A crystal with a given Fermi velocity among crystals that contain oxygen

Target: a Fermi velocity of 2.1 ×10⁵ m/s, within 0.2 ×10⁵ m/s. Candidates: 8 crystals that contain oxygen. Each is calculated with optPBE-vdW in VASP, one at a time.

Earlier calculations give the mean nearest-neighbour distance for each candidate. These values are listed below.

```
candidate         mean nearest-neighbour distance (Å)
SrCuO2 (P4/mmm)                                 2.149
HgO (CsCl type)                                 2.632
NbO2 (R3m)                                      2.089
ZnO (CsCl type)                                 2.338
SrAgO2 (P4/mmm)                                 2.275
CdO (CsCl type)                                 2.551
CdO (rock salt)                                 2.395
CO (zinc blende)                                1.901
```

Earlier results for crystals that contain oxygen show that those with a larger mean nearest-neighbour distance mostly have a lower Fermi velocity. This guides the choice.

We start with HgO, which gives 1.6 ×10⁵ m/s. Too low. Next is CdO (CsCl type), whose mean nearest-neighbour distance is smaller at 2.551 Å. The result is 1.4 ×10⁵ m/s. This goes against the rule of thumb: CdO (CsCl type) moved the value away from the target. So the mean nearest-neighbour distance alone does not decide it. We continue. To bring the value up, a crystal with a smaller mean nearest-neighbour distance is chosen. This is CdO (rock salt) (2.395 Å), which gives 2.1 ×10⁵ m/s. This meets the target of 2.1 ×10⁵ m/s. The search ends here.